# Finding the biaxial strain in the (010) plane that gives W3C (Pnma) a chosen volume per atom

The task: find the biaxial strain in the (010) plane at which W3C (Pnma) has a volume per atom of 12.438 Å³, within 0.010 Å³. We calculate with LDA in SIESTA. Runs are available at -2.4, -1.6, -0.8 and 0 % and at no other setting, so the answer must be one of these.

Our first setting is 0 %. It gives 12.666 Å³. The last value is too high, and stretching a crystal usually gives it more volume. So we step to −0.8 %, where the calculation returns 12.566 Å³. The last two runs, joined by a straight line, put the target at about −1.82 %. We take −1.6 % as the nearest setting and find 12.478 Å³. That brings us closer without reaching the target. We go further, to −2.4 %, which gives 12.408 Å³. The search ends without a match. Between the neighbouring settings −2.4 % and −1.6 % the result crosses 12.438 Å³, yet both miss the tolerance. −2.4 % gives the nearest value, 12.408 Å³, and the crossing lies at about −2.06 % by linear interpolation.